To find the pressure at which CoSi2 (fluorite) has a minimum optical phonon frequency of 331.3 cm⁻¹ (within 2.0 cm⁻¹), I ran a series of PET-OMat-S calculations in UPET. It should be said that the calculations are restricted to 0, 5, 10 and 15 GPa.

At 0 GPa, the calculation gives 318.5 cm⁻¹. Since the starting point was an extreme setting and the result was too low, the search can only move in one direction. The next candidate is 10 GPa, and it yields 341.7 cm⁻¹. Drawing a straight line through the two most recent points puts the target near 5.5 GPa, so the next run is at 5 GPa, the closest setting available, and it yields 331.3 cm⁻¹. This meets the target within the tolerance. The search is complete after three runs.